## Which of the crystals of space group F-43m meets the density of states near the Fermi level target

The question is which of 9 crystals of space group F-43m reaches a density of states near the Fermi level of 0.376 states/eV per atom, within 0.020 states/eV per atom. Candidates are calculated one after another using MS-B86bl in VASP 6.6.1.

From earlier calculations, volume per atom for each candidate is as follows.

```
candidate  volume per atom (Å³)
HfTaAl4                  16.445
HfTiAl4                  16.738
ZrHfAl4                  17.533
ZrZnNi4                  12.621
ZrNi4Cu                  12.338
TiAlNiCu                 13.013
ZrInNi4                  13.462
ZrNi4Sn                  13.465
TiAlCuRh                 13.918
```

Guide for the choice: in earlier results for crystals of space group F-43m, volume per atom and density of states near the Fermi level mostly move in opposite directions, a larger volume per atom with a lower density of states near the Fermi level. The first candidate is HfTaAl4. Its density of states near the Fermi level comes out as 0.456 states/eV per atom. The value lies above the target. A larger volume per atom is called for, and ZrHfAl4, at 17.533 Å³, gives 0.342 states/eV per atom. The last two results give a linear estimate of about 17.209 Å³ for the volume per atom. Among the remaining crystals HfTiAl4 is closest, at 16.738 Å³. It gives 0.362 states/eV per atom. The search ends here, with this crystal as the answer.